## Finding the pressure at which TaNb2CN2 (C2/m) reaches a target density

At what pressure does TaNb2CN2 (C2/m) reach a density of 10.566 g/cm³, within 0.020 g/cm³? Calculations with PBEsol in SIESTA can answer that, as follows. Runs can be set up at 0, 4, 8 and 12 GPa, but not at any setting other than these.

I started at 0 GPa, which gives 10.446 g/cm³. Here it helps to recall that pressure raises the density. The value is currently too low, so the next run uses 4 GPa and gives 10.570 g/cm³. This result is close enough to 10.566 g/cm³, and the search ends after two runs.